### Which of the crystals that contain tantalum has the wanted density of states near the Fermi level

The task is to find, among 14 crystals that contain tantalum, one with a density of states near the Fermi level of 0.46 states/eV per atom, give or take 0.02 states/eV per atom. Each candidate is calculated in turn with PBEsol in VASP. Earlier calculations already give the mean nearest-neighbour distance of each candidate. The table below lists them.

```
candidate          structure  mean nearest-neighbour distance (Å)
SrTaO3      cubic perovskite                                2.178
Ta3NbRu4              I4/mmm                                2.700
TaV3C4                 Pm-3m                                2.113
TaNbSi4                 Amm2                                2.512
Ti2TaWN4                P3m1                                2.137
TaW3CN3                   Cm                                1.975
TaCo2Ru               P4/mmm                                2.603
TaNbMoP3                 P-6                                2.481
Ta2NbW3                 Cmm2                                2.741
TaPbTe3             P6_3/mmc                                2.932
TaWMoAs3                P3m1                                2.552
TaNb2Al2W3                C2                                2.592
TaCoW2                 F-43m                                2.688
TaWMo3As5               P3m1                                2.546
```

The choice of candidates draws on a trend seen in crystals that contain tantalum. There, a larger mean nearest-neighbour distance mostly goes with a higher density of states near the Fermi level.

The first calculation is for Ta2NbW3. It yields 0.73 states/eV per atom. That is too high, so the next candidate should have a smaller mean nearest-neighbour distance. The choice is TaNbMoP3, whose mean nearest-neighbour distance is 2.481 Å. It gives 0.42 states/eV per atom. By a linear estimate, the target sits at a mean nearest-neighbour distance of about 2.515 Å. The best match left is TaNbSi4, whose mean nearest-neighbour distance is 2.512 Å. The calculation gives 0.42 states/eV per atom. That is too low, so the next candidate should have a larger mean nearest-neighbour distance. The choice is TaWMoAs3, whose mean nearest-neighbour distance is 2.552 Å. It gives 0.51 states/eV per atom. The result is too high. The next pick is TaWMo3As5, with a smaller mean nearest-neighbour distance of 2.546 Å. It returns 0.46 states/eV per atom. That makes this crystal the answer. It took five runs to find it.